For Cs2CdSeSO6 (R3m), the mean nearest-neighbour distance should be 1.9722 Å, within 0.0020 Å. Which pressure gives this? CHGNet 0.3.0 calculations in the chgnet package are used to find out. The choice of setting is limited to 0, 1.5, 3 and 4.5 GPa.

Start at 0 GPa. The result is 1.9907 Å. The current value is too high. Physics tells us that pressure usually brings the atoms closer together. This points to 1.5 GPa, which gives 1.9732 Å. This is within the tolerance. The search ends.